**Finding the strain along [0001] under uniaxial stress that gives NbMoN2 (P-3m1) the wanted mean nearest-neighbour distance**

The goal is a mean nearest-neighbour distance of 2.165 Å for NbMoN2 (P-3m1), with a tolerance of 0.001 Å, and the setting we vary is the strain along [0001] under uniaxial stress. Each run is a PET-OMAD-S calculation in UPET. The set of possible runs is limited to -3, -2, -1 and 0 %.

The first run, at -1 %, gives 2.175 Å.

The current value is too high. It is known that stretching a crystal usually moves its atoms apart. Following that, the next setting is -3 %, with a result of 2.165 Å. This is close enough to the target of 2.165 Å, and we can stop.